For Si3Sn (R3m), the share of Si replaced by Ge is adjusted until the density comes to 4.988 g/cm³, within 0.080 g/cm³. The density is calculated with PBE in the unnamed code. Runs are available only at 0, 33.3, 66.7, 83.3 and 100 %.

Starting at 100 %, the calculation gives 5.175 g/cm³. The starting setting was the most extreme one available. Its value exceeded the target. Settings on the far side do not exist, so the search moved the other way. With 66.7 %, the value is 4.694 g/cm³.

A straight line through the last two runs reaches the target at about 87 %. The nearest available setting is 83.3 %. It gives 4.942 g/cm³. The search finished after three runs. The last result is within the tolerance.